### Locating the strain along [010] under uniaxial stress at which Si2Ge3SnN8 (Pm) attains a given transverse strain

The strain along [010] under uniaxial stress at which the transverse strain of Si2Ge3SnN8 (Pm) attains -0.21 %, within 0.04 %, was located by means of SevenNet-0 calculations in SevenNet. Runs are available at -1.6, -0.8, +0.8 and +1.6 % and at no other settings.

The search started at +1.6 %, where the value obtained was -0.36 %. The current result was too low, and given that a crystal that is stretched in one direction usually shrinks across it, the appropriate next setting was +0.8 %. This run returned -0.18 %. With this value inside the tolerance, the search was concluded.